Among 15 crystals that contain calcium, one with a longitudinal speed of sound of 4.318 km/s, within 0.100 km/s, is sought. Calculations use PBEsol in VASP, for one candidate at a time.

The following table lists the mean nearest-neighbour distance of the candidates. All values come from earlier calculations.

```
candidate     structure  mean nearest-neighbour distance (Å)
CaPt2       cubic Laves                                 2.84
CaSi2         CdI2 type                                 2.59
CaPb3S4           Pm-3m                                 2.92
CaPb3Se4          Pm-3m                                 3.03
Sr2CaSbN         P4/mmm                                 2.70
CaCdAu2         Heusler                                 2.98
CaAuAs     half-Heusler                                 2.81
CaZnC2O6            R-3                                 1.48
Ca3MgS4           Pm-3m                                 2.77
CaNi2       cubic Laves                                 2.64
CaMg3H8            Immm                                 1.96
CaAgTeF          P4/nmm                                 2.62
Ca2LiGa         Heusler                                 3.20
Ca4As2O          I4/mmm                                 2.55
Ca2Ge      antifluorite                                 3.08
```

In earlier results for crystals that contain calcium, the mean nearest-neighbour distance and the longitudinal speed of sound mostly move in opposite directions. A larger mean nearest-neighbour distance thus points to a lower longitudinal speed of sound. This guides the choice. The search begins with CaPb3S4, which gives a longitudinal speed of sound of 3.995 km/s. This is too low. So a crystal with a smaller mean nearest-neighbour distance is next: CaPt2, with a mean nearest-neighbour distance of 2.84 Å. It gives 4.321 km/s. The crystal matches the target within the tolerance. The search ends.